The question here is which of 14 crystals of four elements has a maximum zone-centre phonon frequency without LO shift of 716.8 cm⁻¹, within 20.0 cm⁻¹. We calculate the maximum zone-centre phonon frequency without LO shift for one candidate at a time, using PET-OMat-S in UPET.

We start from results that are already available. Earlier calculations give the following values of mean nearest-neighbour distance for the candidates.

| candidate | mean nearest-neighbour distance (Å) |
|---|---|
| CaFe4HgO8 (R3m) | 2.019 |
| NbW2C2N (P3m1) | 2.198 |
| CdCu2HgS4 (P3m1) | 2.372 |
| CaGaCuP2 (I-4m2) | 2.591 |
| Al2Ga3Sb2P3 (R3m) | 2.443 |
| Si2GeSnN4 (I-4) | 1.941 |
| NbCrMo2N4 (P2/m) | 2.139 |
| Lu2FeRuSi2 (P-4m2) | 2.551 |
| MnNiRhPb (F-43m) | 2.730 |
| Ti2CoRuSi8 (P2/m) | 2.428 |
| AlGaIn4N6 (P3m1) | 2.052 |
| Li2HfNiS4 (P2/m) | 2.402 |
| Li2CoCuO4 (I-4m2) | 1.948 |
| Cs2HgPbBr6 (P4/mmm) | 3.093 |

In crystals of four elements, as earlier results show, the maximum zone-centre phonon frequency without LO shift mostly decreases as the mean nearest-neighbour distance becomes larger. This served as our guide in the search.

The first candidate is Si2GeSnN4, and its maximum zone-centre phonon frequency without LO shift comes out as 923.6 cm⁻¹.

Since the value is too high, the next choice is NbW2C2N, with a larger mean nearest-neighbour distance of 2.198 Å. Its result is 719.6 cm⁻¹.

The result for NbW2C2N is 719.6 cm⁻¹, close enough to 716.8 cm⁻¹. That ends the search after two runs.